Question: at which strain along [111] under uniaxial stress does the mean nearest-neighbour distance of InN (zinc blende) reach 2.1889 Å, within 0.0009 Å? Answered with PET-OMat-S calculations in UPET 0.3.1. Calculations can be done at -2, -1, 0, +1 and +2 % only.

Run 1 at 0 % yields 2.1870 Å.

The value so far is too low. Since stretching a crystal usually moves its atoms apart, the next setting is +2 %, which gives 2.1917 Å.

From a linear estimate, the target lies at about +0.8 %. Running the nearest setting, +1 %: 2.1893 Å.

That lies close enough to the target of 2.1889 Å, and the search stops here after three runs.